Here the task is to tune the strain along [0001] under uniaxial stress until the volume per atom of Al2Ga (CdI2 type) is 17.41 Å³, within 0.02 Å³. The runs are done with PBE in GPAW. You can only run the calculation at the following settings: -1.5, 0, +1.5 and +3 %.

The calculation at 0 % comes out at 17.20 Å³. We move to +3 %, since the value so far is too low and stretching a crystal usually gives it more volume. This run gives 17.54 Å³. A straight line through the last two runs reaches the target at about +1.9 %. The nearest available setting is +1.5 %, which gives 17.40 Å³. The result is within the tolerance, and the search is finished after three runs.